The aim was to find the biaxial strain in the (11-20) plane that brings the density of TaNb4N5 (P-6m2) to 9.80 g/cm³, within 0.03 g/cm³. I calculated it with PBEsol in VASP 6.6.1. The answer has to come from runs at -2.4, -1.2, 0, +1.2 and +2.4 %, as I cannot run at any other setting.

I started at 0 %, which gives 9.71 g/cm³.

The current value is too low. From physics, stretching a crystal usually lowers its density. The next setting is therefore −2.4 %, and there the value is 10.03 g/cm³.

The linear estimate from the last two runs is about −0.7 %. I used −1.2 %, the nearest setting available, and it gives 9.87 g/cm³.

Neither −1.2 % nor 0 % gives a result within the tolerance, although 9.80 g/cm³ lies between the two, and no setting lies between them. I report −1.2 % as the closest, at 9.87 g/cm³. A straight line through both results meets 9.80 g/cm³ at about −0.7 %.